We look for a crystal among 12 crystals that contain nickel whose transverse speed of sound is 2.690 km/s, to within 0.070 km/s. Each candidate is calculated in turn, using PET-OMat-S in UPET 0.3.1. The table below gives the volume per atom of each candidate, taken from earlier calculations.

| candidate | structure | volume per atom (Å³) |
|---|---|---|
| Al3FeNi4 | Cmmm | 11.9 |
| TiNiRuSi2 | I-4m2 | 14.1 |
| In3NiAg | P3m1 | 20.6 |
| NiPdSiGe | Pmc2_1 | 14.4 |
| Fe4Ni2PdPt | P4/mmm | 12.6 |
| Co7NiSi8 | R3 | 10.9 |
| Fe2CoNiB2 | Fmm2 | 8.8 |
| HfVNi4 | Pmmn | 12.9 |
| Co2Ni | Cm | 10.8 |
| NiSnP2O8 | C2/m | 11.7 |
| LiNi3C | Pm-3m | 10.5 |
| Ta4Co4NiRu | P4/mmm | 14.0 |

Earlier results indicate a rule for crystals that contain nickel. Those with a larger volume per atom mostly show a lower transverse speed of sound. The search relies on this rule.

We start with NiSnP2O8. The calculation gives 3.696 km/s.

Too high, so we move to a larger volume per atom. The candidate is NiPdSiGe, at 14.4 Å³. The calculation yields 2.659 km/s.

The tolerance is met by this crystal. The search took two runs in total.